Using r2SCAN in the unnamed code, I searched 9 crystals of space group P3m1 for an effective electron mass of 0.20 mₑ, within 0.02 mₑ, one calculation at a time. All structures were first relaxed with PBEsol, and the calculations start from those. Before choosing, it helps to look at the minimum direct gap of the candidates, which earlier calculations have already supplied. The table below gathers them.

```
candidate    minimum direct gap (eV)
HfSiSn2O8                        3.5
ScAl2Ga3As6                      1.3
In6AsP5                          0.8
ZnCdTe2                          1.4
ScAlGaN3                         3.1
ZrSiSn2O8                        3.6
CdZnS2                           1.8
YAlGaN3                          2.2
AlGa2BP4                         0.9
```

Among crystals of space group P3m1, earlier results suggest that a larger minimum direct gap mostly goes with a larger effective electron mass. That gave me a way to choose. The first candidate is ScAlGaN3, and its effective electron mass comes out as 0.26 mₑ. The value is too high, so the next candidate has a smaller minimum direct gap: YAlGaN3, at 2.2 eV, giving 0.21 mₑ. That value is what I was looking for, so the search ends with this crystal.